There are 14 crystals of two elements to choose from. We look for one with a minimum direct gap of 6.25 eV, within 0.20 eV. The minimum direct gap is calculated with LDA (VWN) in FLEUR, one candidate at a time. The atomic positions and cells had already been relaxed with r2SCAN+D3(BJ). The following table gives the known mean atomic mass of every candidate.

\begin{tabular}{lr}
\hline
candidate & mean atomic mass (u) \\
\hline
BeCl2 (CdI2 type) & 26.64 \\
SiH (P-3m1) & 14.55 \\
BeCl2 (Ibam) & 26.64 \\
BeTe (P-3m1) & 68.31 \\
MoS2 (P6\_3/mmc) & 53.36 \\
InTe (R3m) & 121.21 \\
SnO (Pmn2\_1) & 67.35 \\
SiSe2 (Ibam) & 62.01 \\
SiSe2 (CdI2 type) & 62.01 \\
HfS2 (R-3m) & 80.87 \\
HfS2 (P2\_1/m) & 80.87 \\
BeCl2 (fluorite) & 26.64 \\
SiO2 (CdI2 type) & 20.03 \\
In2S3 (R-3m) & 65.16 \\
\hline
\end{tabular}

For crystals of two elements, earlier results link two properties. A higher mean atomic mass mostly comes with a smaller minimum direct gap. We pick candidates with this in mind. The first calculation is for InTe. It gives 0.16 eV. Too low. We move to a lower mean atomic mass and choose BeCl2 (CdI2 type) (26.64 u). The result is 6.07 eV. The result is close enough to the target. This crystal is the answer.